At what biaxial strain in the (0001) plane would the strain normal to the plane of NiSe2 (CdI2 type) reach -1.435 %, within 0.300 %? Calculations with vdW-DF-cx in SIESTA were used to find out. Only a fixed set of settings was available for the simulations: -2.4, -1.2, +1.2 and +2.4 %.

A first calculation at +2.4 % yielded -2.595 %.
The value so far was too low. Since a crystal that is stretched in a plane usually gets thinner across it, the next run used +1.2 %, which gave -1.333 %.
That settled it. The result lay within the tolerance, and two runs had been enough.
An interpolation between the runs put the exact value of -1.435 % at about +1.30 %.